# Tuning the mean nearest-neighbour distance of NiCuRu (Fmm2) through the pressure

Sought is the pressure at which NiCuRu (Fmm2) has a mean nearest-neighbour distance of 2.47 Å (within 0.01 Å). Calculations with PBE in the unnamed code are used for this. Runs may be carried out at 0, 5, 10 and 15 GPa, and at no other settings.

The first run is made at 0 GPa, and 2.49 Å is obtained. Because pressure usually brings the atoms closer together, a value that is too high indicates on which side the next setting should lie. The setting 5 GPa was taken and yielded 2.46 Å. With this, the target of 2.47 Å is met within the tolerance, and the search is ended. By interpolation between runs, the exact value of 2.47 Å corresponds to about 3.33 GPa.